### Screening of crystals of space group P3m1 that contain antimony by volume per atom

Which of 10 crystals of space group P3m1 that contain antimony has a volume per atom of 31.2 Å³, within 0.4 Å³? The volume per atom is calculated for one candidate at a time, with rev-vdW-DF2 in CP2K 2026.2. Known mean atomic mass of each candidate:

```json
[
  {"candidate": "GeBi3SbS7", "mean atomic mass (u)": 87.15},
  {"candidate": "GeBi3SbTe7", "mean atomic mass (u)": 142.88},
  {"candidate": "Al5InSb6", "mean atomic mass (u)": 81.69},
  {"candidate": "GaGe2SbSe5", "mean atomic mass (u)": 81.29},
  {"candidate": "K2Sn2SbP", "mean atomic mass (u)": 78.06},
  {"candidate": "Sc3GeSbSe7", "mean atomic mass (u)": 73.50},
  {"candidate": "GaGe2SbTe5", "mean atomic mass (u)": 108.30},
  {"candidate": "GeBi3SbSe7", "mean atomic mass (u)": 114.51},
  {"candidate": "Ag2PbSbI", "mean atomic mass (u)": 134.32},
  {"candidate": "GaGe2SbS5", "mean atomic mass (u)": 55.23}
]
```

Earlier results for crystals of space group P3m1 that contain antimony show a trend. Those with a higher mean atomic mass mostly have a larger volume per atom. This guides the choice of the next candidate.

1. Starting candidate: GaGe2SbS5, with 21.1 Å³.
2. The result is below the target. GaGe2SbTe5 has a higher mean atomic mass (108.30 u) and is tried next. It gives 29.5 Å³.
3. A straight line through the last two results puts the target at a mean atomic mass of about 119.04 u. GeBi3SbSe7 comes nearest among those left, at 114.51 u. It gives 28.1 Å³.
4. The rule of thumb fails for GeBi3SbSe7. Other factors besides the mean atomic mass matter. The search continues. With the value too low, Ag2PbSbI follows, having a higher mean atomic mass of 134.32 u. It gives 31.2 Å³.

This is the crystal that was looked for. The search ends here.